Which of 11 films with (0001) faces has an ionisation energy of 5.3 eV, within 0.1 eV? We calculate the ionisation energy one candidate at a time with LDA in Quantum ESPRESSO. Before these calculations, the structures were relaxed with PBEsol.

We start from the band gap of each candidate, known from earlier calculations:

```
candidate         crystal structure                    film  band gap (eV)
YOF(0001)                      R-3m                  18.8 Å            4.6
Sb(0001)                       R-3m                   3.7 Å            0.9
Al2O3(0001)                    R-3c                   8.7 Å            4.8
Ge3N4(0001)                  P6_3/m                   7.7 Å            0.8
Na3Sb(0001)                P6_3/mmc                  18.9 Å            0.5
SiO2(0001)                   P3_121                   5.5 Å            3.4
MgTi2SnO6(0001)                   –  9 Å, Sn at the surface            2.8
Ga2O3(0001)                    R-3c                   6.7 Å            3.1
Ge15Sb2N18(0001)                  –  8 Å, Sb at the surface            0.7
MgTiO3(0001)                      –  9 Å, Mg at the surface            3.6
Ge(0001)                   P6_3/mmc         6.6 Å, H-capped            0.6
```

Earlier results for films with (0001) faces show that those with a larger band gap mostly have a higher ionisation energy. We use this to guide the choice. The calculation for SiO2(0001), our first candidate, gives an ionisation energy of 8.5 eV. That result is too high, so a crystal with a smaller band gap comes next: Na3Sb(0001), whose band gap is 0.5 eV. It gives 3.0 eV. Because the result is too low, Ga2O3(0001) is calculated next. Its band gap of 3.1 eV is larger, and it yields 7.5 eV. The last value is too high. A smaller band gap points to Ge(0001), at 0.6 eV, which gives 4.7 eV. A linear estimate based on the last two results gives a band gap of about 1.1 eV. The closest remaining candidate, Sb(0001) with 0.9 eV, gives 5.3 eV. This crystal meets the target, and the search ends after five runs.